Net spin moment per atom among crystals of four elements

Target: net spin moment per atom of 0.863 μB, tolerance 0.040 μB, among 10 crystals of four elements. Net spin moment per atom is computed per candidate, using PBE in GPAW.

Earlier calculations supply mean nearest-neighbour distance for all candidates, listed below.

| candidate | mean nearest-neighbour distance (Å) |
|---|---|
| Hf2TiTaO8 (P-4m2) | 2.0323 |
| MnCu2SnS4 (I-4) | 2.3537 |
| Y2MgTiS6 (P-6m2) | 2.5103 |
| ScMn6Ge2Sn4 (P6/mmm) | 2.6209 |
| FeCo2SnC (P4/mmm) | 2.0855 |
| MnCdAsI (P3m1) | 2.7863 |
| FeCoCuPb (F-43m) | 2.6766 |
| MnNiPI (P3m1) | 2.4737 |
| Na2VZnO4 (P-6m2) | 1.9591 |
| TiFeCoPt (P4mm) | 2.5309 |

The choice follows a trend seen before in crystals of four elements. A larger mean nearest-neighbour distance there mostly means a larger net spin moment per atom.

First candidate: Hf2TiTaO8. Net spin moment per atom: 0.052 μB. The result is below target, so ScMn6Ge2Sn4, with a larger mean nearest-neighbour distance of 2.6209 Å, is next. It gives 0.927 μB. The last two points, joined by a straight line, reach the target at mean nearest-neighbour distance ≈ 2.5778 Å. Next TiFeCoPt (2.5309 Å): 0.848 μB. The result is close enough to 0.863 μB, so this crystal is the one. Search finished.